Using tblite 0.8.0 with GFN1-xTB, we search for the biaxial strain in the (001) plane that gives GaAlP2 (P-4m2) a volume per atom of 21.811 Å³, accepting any result within 0.020 Å³ of this value. The setup permits computations at -1, -0.5, 0, +0.5 and +1 %, and no further settings are included in the series.

The search opens with a run at +0.5 %, which gives 22.031 Å³. As the current result is too high and stretching a crystal usually gives it more volume, the search continues on the side this indicates, with 0 %. That run gives 21.924 Å³. A straight line through the last two runs reaches the target at about -0.53 %. The nearest available setting is -0.5 %, and there the calculation gives 21.814 Å³. The target of 21.811 Å³ is thus met within the tolerance, which concludes the search.